For Si5GeN8 (Pm) we search for the biaxial strain in the (001) plane that gives a density of 3.398 g/cm³ within 0.006 g/cm³. Each run is a GFN1-xTB calculation in tblite. The setup allows runs at -1.5, -0.75, 0, +0.75 and +1.5 % and at nothing in between.

Starting point: 0 %, which gives 3.335 g/cm³. The current result is too low. It helps to recall that stretching a crystal usually lowers its density. Following that, we moved to −0.75 %, with a result of 3.364 g/cm³. A straight line through the last two runs reaches the target at about −1.63 %. The nearest setting we can use is −1.5 %, and it gives 3.394 g/cm³. That meets the target of 3.398 g/cm³ within the tolerance, so no further runs are needed.